Screening crystals of three elements for a crystal with a given density

We screen 9 crystals of three elements for a density of 1.9 g/cm³, allowing 0.1 g/cm³, with sequential LDA calculations in the unnamed plane-wave code. For every candidate, the mean atomic mass is already known and appears in the table below.

```
candidate  structure  mean atomic mass (u)
ScPO4            I-4                    23
MgAl14Ga        R-3m                    29
Ti2GaP3        P-6m2                    43
YAl3N4         Pm-3m                    28
Y3InN4         Pm-3m                    55
Ga2AsP         P-4m2                    61
Sc3In2N5        R-3m                    43
TaMoSe4        P-6m2                    99
Al5Sb4As      P4/mmm                    70
```

For crystals of three elements, a higher mean atomic mass mostly goes with a higher density in earlier results. We use this trend to choose the next candidate.

We start with Ti2GaP3 and obtain a density of 4.7 g/cm³. To bring the value down, we move to ScPO4, which has a lower mean atomic mass (23 u). Its result is 1.8 g/cm³. The value matches the target of 1.9 g/cm³ within the tolerance, so this crystal ends the search after two runs.